This section searches 11 crystals of space group P2/m for a formation energy of -1.10 eV/atom, with a tolerance of 0.09 eV/atom. We compute the formation energy of one candidate after another with PBEsol in VASP 6.6.1.

The following table gives, for every candidate, the mean nearest-neighbour distance known from earlier calculations.

```
candidate	mean nearest-neighbour distance (Å)
Mg4GeSnO8	1.983
W3MoSi8	2.591
Ta3Nb	2.827
GaInCd4O6	2.203
Cu2Au3Pd2Si3	2.461
Hf2VN3	2.145
AlW7	2.705
Cd2Au3Pd2Si3	2.562
Ta6CN5	2.176
HfSn3O8	2.070
HfCrAgS4	2.456
```

Among crystals of space group P2/m, a larger mean nearest-neighbour distance mostly goes with a higher formation energy, as earlier results show. The search uses this relation to choose its candidates.

We take HfSn3O8 first and obtain a formation energy of -2.24 eV/atom. The value lies below the target. We therefore choose HfCrAgS4, with a larger mean nearest-neighbour distance of 2.456 Å, and obtain -0.95 eV/atom. Too high a value calls for a smaller mean nearest-neighbour distance. With 2.203 Å, GaInCd4O6 fits, and its calculation yields -1.11 eV/atom. Here the result agrees with the target of -1.10 eV/atom, which identifies this crystal as the one sought.